This search looked among 10 crystals of three elements for one with a maximum instantaneous d-shell moment of 2.180 μB, within 0.070 μB, calculating one candidate after another with PBEsol+DMFT in w2dynamics. The structures used here came from an earlier relaxation with PBEsol. The calculations assume a paramagnet at 600 K. The table below lists the maximum lasting d-shell moment of each candidate, taken from earlier calculations.

```
candidate  structure  max. lasting moment of a d shell (μB)
MnAlGe        P4/nmm                                  1.803
FeCN2          P-6m2                                  3.690
Mn3Ge2Sn      P6/mmm                                  1.815
TaVSe5           P-1                                  0.879
HfPdSi          Pnma                                  0.022
Fe3Co4Ni       P-6m2                                  1.432
Mn3Ge2Pb      P6/mmm                                  1.962
Ti3VS6           R-3                                  2.088
RuWN2           P3m1                                  0.105
Lu2CuO4       I4/mmm                                  0.227
```

The choice was guided by earlier results for crystals of three elements, in which a larger maximum lasting d-shell moment mostly went with a larger maximum instantaneous d-shell moment. The calculation for Ti3VS6, taken first, gave 2.498 μB. Being too high, the result pointed to a smaller maximum lasting d-shell moment. MnAlGe (1.803 μB) was calculated next and gave 2.487 μB. The result was too high. Next came Fe3Co4Ni, with a smaller maximum lasting d-shell moment of 1.432 μB, which gave 2.221 μB. This one fell within the tolerance and was taken as the result of the search for 2.180 μB.